Target: a density of states near the Fermi level of 0.319 states/eV per atom, within 0.020 states/eV per atom. Candidates: 11 crystals that contain tungsten. Method: PBE in ABINIT 10.8.3, one calculation at a time. The crystal structures were relaxed beforehand with a different method, PBEsol. Candidates and their known mean atomic mass:

```
candidate	mean atomic mass (u)
WSi2 (I4/mmm)	80.0
NbW2Si6 (Fmmm)	69.9
TaW3 (P4/mmm)	183.1
TiWB3 (Cmcm)	52.8
Ti3W (P2/m)	81.9
NbW3 (Cmmm)	161.1
AlWB3 (Cm)	48.7
Al5PtW2 (P4/mmm)	87.2
HfNb3WC5 (R3m)	70.1
TaWC2 (Imm2)	97.2
Zr2TaWSi4 (Pmmm)	82.4
```

For crystals that contain tungsten, a higher mean atomic mass mostly goes with a higher density of states near the Fermi level. We use this to pick the next candidate.

First candidate: Al5PtW2, giving 0.529 states/eV per atom. Too high. Next comes a crystal with a lower mean atomic mass, HfNb3WC5 (70.1 u). Result: 0.306 states/eV per atom. The tolerance is met, so this is the crystal we wanted.